**Setting the lattice parameter c of TaVO5 (Pm) by varying the pressure**

To find out at which pressure the lattice parameter c of TaVO5 (Pm) equals 6.3406 Å to within 0.0100 Å, a series of PBE calculations was run in SIESTA 5.4.2. Only the settings 0, 1.5, 3, 4.5 and 6 GPa were available for the runs.

A first run was made at 0 GPa and gave 6.4431 Å.
Physics gives a clear hint here: pressure usually shortens the lattice parameters. With the value too high, the next setting to try was 3 GPa, and it produced 6.3096 Å.
Since the results at 0 GPa and 3 GPa lie on either side of the target, the next step is 1.5 GPa, which lies between them and gives 6.3808 Å.
Neither 1.5 GPa nor 3 GPa meets the tolerance, although the target of 6.3406 Å lies between their results and the two settings are neighbours. The closest result is 6.3096 Å, from 3 GPa. Drawing a straight line between both results gives about 2.3 GPa for the target.